## Matching a required Fermi velocity within a set of crystals of space group Pmmm

The task is to find which of 15 crystals of space group Pmmm has a Fermi velocity of 4.0 ×10⁵ m/s, within 0.1 ×10⁵ m/s. The Fermi velocity is calculated for one candidate at a time with PBEsol in VASP.

For each candidate, the volume per atom is already known from earlier calculations:

```
candidate  volume per atom (Å³)
Ti2HgSn                  18.199
VCoSi2                   11.459
NbVSi2                   14.175
MnCo2Pt                  11.542
TiAlCoAg                 14.135
FeCoPt2                  13.191
Fe2PdPt                  13.290
AgSbS2                   23.728
MnGaNiRh                 12.694
CoIr3                    13.217
AlNiCu                   13.946
CoCu2Pt                  12.229
InCuAgRu                 15.277
TiCoCu2                  11.914
NbCoRhRu                 13.383
```

Earlier results for crystals of space group Pmmm show that those with a larger volume per atom mostly have a higher Fermi velocity. The search uses this to choose the next candidate.

First calculated is CoCu2Pt. Its Fermi velocity comes out as 2.5 ×10⁵ m/s.

To raise the result, the search moves to a larger volume per atom, choosing NbVSi2 (14.175 Å³). Its result is 4.9 ×10⁵ m/s.

From the last two results, a linear estimate puts the target at about 13.445 Å³ in volume per atom. Among those left, NbCoRhRu is nearest at 13.383 Å³, and its result is 4.0 ×10⁵ m/s.

This crystal is the one that was looked for, and the search ends after three runs.